# Finding a crystal with a chosen density among crystals that contain hydrogen

We search 11 crystals that contain hydrogen for one with a density of 2.330 g/cm³, allowing 0.200 g/cm³ either way. Each candidate is calculated on its own, with PBE in VASP 6.6.1. The table below lists the mean atomic mass of each candidate, which we already know.

| candidate | structure | mean atomic mass (u) |
|---|---|---|
| LaH2 | fluorite | 47 |
| Mn2HN | R-3m | 31 |
| FeHO2 | Pnma | 22 |
| NaLi3H4 | Pmmm | 6 |
| Cs2AuPtH6 | Fm-3m | 66 |
| AlH2F | P4/mmm | 12 |
| Hf4H7O | P-43m | 61 |
| FePb2H6 | Fm-3m | 53 |
| CsRbH2 | R-3m | 55 |
| Sr4H4BrCl3 | I4mm | 45 |
| CuAgH2O2 | P-4m2 | 34 |

To choose well, we use what earlier results show for crystals that contain hydrogen, namely that a higher mean atomic mass mostly comes with a higher density. We start with NaLi3H4. Its density comes out as 1.032 g/cm³. We are below the target, which points to a higher mean atomic mass. The next candidate is AlH2F, with a mean atomic mass of 12 u, and it gives 1.874 g/cm³. With a straight line through the last two results, the target should be at a mean atomic mass of about 15 u. Nearest to that among the rest is FeHO2, at 22 u, which gives 4.196 g/cm³. This search ends without finding the crystal we wanted. According to the results so far and the rule we used to choose candidates, its mean atomic mass should lie between 12 u and 22 u. None of the untried candidates has a mean atomic mass in that range. Over all three runs, the closest result was the one for AlH2F, at 1.874 g/cm³.